Sought is the crystal among 8 crystals of three elements with an effective hole mass of 0.808 mₑ, within 0.040 mₑ. The effective hole mass is calculated one candidate at a time with SCAN in GPAW. Earlier calculations give the following values of band gap for the candidates.

```
candidate,band gap (eV)
TiNiGe (half-Heusler),0.77
AlBN2 (P3m1),4.85
AlAuSe2 (I-42d),0.47
Zn2TeSe (P3m1),0.95
TiNiSi (half-Heusler),0.91
Si3GeO8 (C2),5.45
ScBN2 (P3m1),2.48
TiCoBi (half-Heusler),1.07
```

In choosing among the candidates, use is made of the observation that, for crystals of three elements, a larger band gap mostly goes with a larger effective hole mass.

The search starts with TiNiSi, for which 1.039 mₑ is obtained. Too high. A smaller band gap is chosen next, that of AlAuSe2 (0.47 eV), which yields 0.212 mₑ. A straight line through the last two results puts the target at a band gap of about 0.79 eV. TiNiGe comes nearest among those left (0.77 eV) and gives 0.793 mₑ. The search among the crystals ends here, since this one fulfils the condition.